**Searching crystals of space group P3m1 for a chosen effective electron mass**

Question: which of 11 crystals of space group P3m1 has an effective electron mass of 0.41 mₑ, within 0.03 mₑ? We calculate the effective electron mass one candidate at a time, using PBEsol in PySCF.

The table below shows the band gap for each candidate. These values come from earlier calculations.

```
candidate  band gap (eV)
ScGaN2               2.1
La2LuScO6            3.6
LaScO3               3.5
LaLuO3               4.0
ScInN2               1.4
YAlInN3              1.5
YScGaN3              0.7
AlInP2               1.4
GaBSbP               0.5
InBN2                0.9
YScInN3              1.1
```

We pick candidates using earlier results for crystals of space group P3m1. In that group, band gaps and effective electron masses mostly rise together.

We start with La2LuScO6. The result is 1.15 mₑ. The result is above the target. The next candidate should have a smaller band gap. We take InBN2, whose band gap is 0.9 eV, and get 0.18 mₑ. From a linear estimate, the target sits at a band gap of about 1.5 eV. YAlInN3 (1.5 eV) is the closest candidate left. We get 0.42 mₑ. This crystal matches the target within the tolerance. The search is done.